The target is a Debye temperature of 283.01 K, with a tolerance of 20.00 K. There are 12 crystals of two elements to choose from. We calculate them one at a time, with PET-OMAD-S in UPET.

The next table shows one known value per candidate. It is the mean nearest-neighbour distance, taken from earlier calculations.

| candidate | mean nearest-neighbour distance (Å) |
|---|---|
| Au3Pd (Cu3Au type) | 2.8438 |
| ScH2 (fluorite) | 2.0457 |
| AlRh (CsCl type) | 2.5718 |
| ScPt2 (cubic Laves) | 2.7747 |
| ScAu (CsCl type) | 2.9044 |
| Hg2Pt (P4/mmm) | 2.7753 |
| CaPd2 (cubic Laves) | 2.8439 |
| VAl3 (I4/mmm) | 2.6399 |
| SiC (zinc blende) | 1.8870 |
| ScPt (CsCl type) | 2.8220 |
| InNi (CsCl type) | 2.6859 |
| MgRh (CsCl type) | 2.6685 |

We can use earlier results for crystals of two elements. In these, a larger mean nearest-neighbour distance usually comes with a lower Debye temperature. So the mean nearest-neighbour distance helps us choose.

First we calculate Au3Pd. The result is 182.66 K.

This result is too low. So we pick a crystal with a smaller mean nearest-neighbour distance. We choose InNi, whose mean nearest-neighbour distance is 2.6859 Å. It gives 272.61 K.

This crystal fits. The search is over.